## Determination of the biaxial strain in the (0001) plane at which Zr2AlN (P6_3/mmc) attains a specified mean nearest-neighbour distance

Calculations with PBE, carried out in CP2K, were used to determine the biaxial strain in the (0001) plane at which the mean nearest-neighbour distance of Zr2AlN (P6_3/mmc) equals 2.471 Å within 0.001 Å. Results exist for the settings 0, +0.8, +1.6 and +2.4 % only. Intermediate settings were not computed.

At 0 %, the initial calculation yields 2.459 Å.

As stretching a crystal usually moves its atoms apart, and the value obtained so far was too low, the search continued with +1.6 %. The result was 2.471 Å. As the result falls within the tolerance, the search is complete.